### Target bulk modulus among crystals that contain lead

I look among 10 crystals that contain lead for one with a bulk modulus of 92.7 GPa within 2.0 GPa, calculating each candidate in turn with PBEsol in the unnamed code.

The mean nearest-neighbour distance of each candidate is known from earlier calculations and is listed below.

\begin{tabular}{lrr}
\hline
candidate & structure & mean nearest-neighbour distance (Å) \\
\hline
ZrTi2Pb3O9 & Pm & 2.019 \\
HfTiPb2N4 & Pmc2\_1 & 2.051 \\
Sr2Al3Ge3PbH3 & R3 & 2.111 \\
Ge3Pb & P-4m2 & 2.557 \\
La4Sn3PbO4 & I4mm & 2.611 \\
Cd3PbTe4 & Pm-3m & 3.056 \\
CsRbPb2I6 & Pmn2\_1 & 3.285 \\
MgPbAsP & I2\_12\_12\_1 & 2.579 \\
HgPbSeS & P4/mmm & 2.832 \\
Lu2Pb2O7 & C2/m & 2.082 \\
\hline
\end{tabular}

I chose candidates with this in mind: among crystals that contain lead, earlier results show that the bulk modulus is mostly lower where the mean nearest-neighbour distance is larger.

1. The first candidate is MgPbAsP, with a bulk modulus of 48.5 GPa.
2. To bring the value up, I pick ZrTi2Pb3O9, with a smaller mean nearest-neighbour distance (2.019 Å), and get 91.9 GPa.

This crystal meets the target of 92.7 GPa, which ends the search.